## Screening crystals of four elements for a target band gap

The search covers 14 crystals of four elements. The target is a band gap of 4.486 eV with a tolerance of 0.200 eV, and each candidate is calculated singly with HSE06@PBE in GPAW. The atomic positions and cell shapes had been optimised with PBEsol in advance. The following table gives the known mean atomic mass of each candidate.

| candidate | structure | mean atomic mass (u) |
|---|---|---|
| Al2Ga2SnO8 | C2/m | 34 |
| AlAuAsBr | Cc | 95 |
| YAlIn2N4 | P3m1 | 50 |
| Rb2AlInSe4 | I-42m | 79 |
| SrSnCO | P3m1 | 59 |
| Zr2HfPb3O9 | Cmmm | 75 |
| SrCaZr2O6 | Amm2 | 41 |
| Sr2NbBiO6 | Pmm2 | 57 |
| AlInHgTe4 | I-4 | 122 |
| Sr2HfSnO6 | Fm-3m | 57 |
| Tl2SnPbI6 | P4/mmm | 150 |
| NaGaGe2O6 | C2/c | 33 |
| Zn2Al3InSe8 | C2 | 68 |
| Rb2AgSbCl6 | Fm-3m | 61 |

For crystals of four elements, the band gap has mostly decreased as the mean atomic mass increased in earlier results. The choice of the next candidate follows this pattern.

First, YAlIn2N4 is examined. Its band gap is 1.774 eV. The target lies above this value. The next crystal should have a lower mean atomic mass, and NaGaGe2O6, at 33 u, is chosen. Its result is 4.647 eV. It meets the target of 4.486 eV within the tolerance. The search ends after two runs.